At which strain along [0001] under uniaxial stress does the density of CdSn3S4 (R-3m) reach 5.110 g/cm³, within 0.005 g/cm³? We answer this with PBE calculations in VASP 6.6.1. Only a fixed set of settings can be used. These are -3, -1.5, 0, +1.5 and +3 %.

The first setting is 0 %. It gives 5.166 g/cm³.

So far the result is too high. Because stretching a crystal usually lowers its density, the next setting is +3 %. It gives 5.112 g/cm³.

This is close enough to 5.110 g/cm³. The search ends after two runs.